This search goes through 11 crystals that contain germanium to find one with a minimum direct gap of 4.648 eV, within 0.100 eV. The minimum direct gap is calculated with rSCAN in VASP, one candidate at a time. Before these calculations, the crystal structures had been relaxed with PBEsol.

We already know the mean atomic mass of all candidates. It is listed below.

\begin{tabular}{lrr}
\hline
candidate & structure & mean atomic mass (u) \\
\hline
Si3GeO8 & Pmmm & 23.74 \\
GePb4Te4Se & R3m & 149.08 \\
Si9Ge5 & R3m & 43.99 \\
GeTeO4 & Cmmm & 44.04 \\
Nb2GeO6 & P-3m1 & 39.38 \\
Sc2GeSnSb2S8 & C222 & 55.80 \\
Zr3GeO8 & Pmm2 & 39.52 \\
ZrGe3O8 & Pm & 36.43 \\
Ge5Te3S2 & Cm & 81.01 \\
Si7Ge & Amm2 & 33.65 \\
Ba4GeTe4Se & R3m & 121.13 \\
\hline
\end{tabular}

Among crystals that contain germanium, those with a higher mean atomic mass have mostly shown a smaller minimum direct gap in earlier results. That rule guides the choice here.

First on the list is ZrGe3O8, which gives a minimum direct gap of 4.021 eV. This is too low, so a crystal with a lower mean atomic mass is taken next: Si3GeO8, with 23.74 u. It gives 4.699 eV. That value is close enough to the target of 4.648 eV, and this crystal is the one the search was after. It took two runs.